To find the pressure at which ReMoTe2S2 (P-6m2) attains a density of states near the Fermi level of 0.48 states/eV per atom, within 0.01 states/eV per atom, we performed a series of PBE+D3(BJ) calculations with VASP 6.6.1. Since runs are possible only at 0, 1.5, 3, 4.5 and 6 GPa, the answer is restricted to these values.

At 0 GPa, the initial run gives 0.35 states/eV per atom. The opening run used an extreme setting and fell short of the target. This left settings on only one side to test, so 1.5 GPa was tried next and yielded 0.38 states/eV per atom.

From a linear estimate through the previous two runs, the target should lie at about 6.5 GPa. The closest setting that can be used is 6 GPa, and it gives 0.48 states/eV per atom. With 0.48 states/eV per atom at 6 GPa, the target is met, and the search was completed in three runs.